**Picking one of the crystals of space group P3m1 that contain phosphorus by its minimum optical phonon frequency**

Our task is to find a crystal. It should have a minimum optical phonon frequency of 53 cm⁻¹, within 3 cm⁻¹. The candidates are 11 crystals of space group P3m1 that contain phosphorus, and we calculate them one by one with PBE in VASP.

Before we start, let us look at what is known. Earlier calculations provide the volume per atom of each candidate. The table lists them.

\begin{tabular}{lr}
\hline
candidate & volume per atom (Å³) \\
\hline
Ga3P2N & 17.770 \\
Mg2ZnAsP & 19.536 \\
Mg2CdAsP & 21.257 \\
GaInAsP & 25.090 \\
K2Mg2SbP & 35.638 \\
AlIn2As2P & 26.429 \\
Ga3As2P & 22.767 \\
Mg2HgAsP & 21.355 \\
Ga2InAs2P & 24.685 \\
Cd2PCl & 29.369 \\
Al3AsPN & 17.987 \\
\hline
\end{tabular}

The volume per atom is a good guide here. For crystals of space group P3m1 that contain phosphorus, earlier results show that a larger volume per atom mostly means a lower minimum optical phonon frequency. We choose candidates with this in mind.

Let us begin with K2Mg2SbP. Its minimum optical phonon frequency is 22 cm⁻¹.

The target is higher than this. We move to a crystal with a smaller volume per atom. That is Cd2PCl, at 29.369 Å³. The result is 34 cm⁻¹.

By a straight line through the last two points, the target lies near 19.443 Å³ in volume per atom. Mg2ZnAsP (19.536 Å³) is nearest and gives 110 cm⁻¹.

A straight line through the last two results puts the target at a volume per atom of about 26.911 Å³. Of the remaining candidates, AlIn2As2P comes nearest (26.429 Å³), and it gives 47 cm⁻¹.

A linear estimate from the last two results places the target near a volume per atom of 25.773 Å³. The closest remaining candidate is GaInAsP, at 25.090 Å³, giving 53 cm⁻¹.

This crystal is the one we wanted. The search ends after five runs.